This search varies the share of Co replaced by Rh for Co2Ru (CdI2 type) until its net spin moment per atom comes within 0.1 μB of 0.2 μB. Each run uses PBEsol in VASP 6.6.1. Runs are possible only at 0, 25, 50 and 75 %.

The first run, at 25 %, gives 0.6 μB. This exceeds the target, but one result cannot say which way to move. A second run at 0 % gives 0.9 μB. A straight line through the last two runs reaches the target near 58 %. The nearest available setting is 50 %, which gives 0.5 μB. A straight line through the last two results puts the target at roughly 88 %. At 75 %, the nearest setting available, the value is 0.2 μB. The result is close enough to the target of 0.2 μB. The search stops here.

The following table gives every run, in the order it was made.

| share replaced (%) | net moment per atom (μB) |
|---|---|
| 25 | 0.6 |
| 0 | 0.9 |
| 50 | 0.5 |
| 75 | 0.2 |